### Adjusting the strain normal to the plane of BaTiO3 (Amm2) by biaxial strain in the (001) plane

We want to find the biaxial strain in the (001) plane at which the strain normal to the plane of BaTiO3 (Amm2) comes to 1.490 %, to within 0.100 %, and use PBEsol calculations in VASP 6.6.1 for this purpose. It is worth keeping in mind that the runs are limited to a fixed set of settings, namely -2.4, -1.2, +1.2 and +2.4 %.

We start at +1.2 % and obtain −0.563 %. As a crystal that is stretched in a plane usually gets thinner across it, and the present value is too low, the search moves towards −1.2 %. With this setting we obtain 0.659 %. From a straight line through the two latest points, the target should lie near −2.8 %. The closest setting available, −2.4 %, yields 1.425 %. The result therefore meets the target of 1.490 % within the tolerance, and we end the search.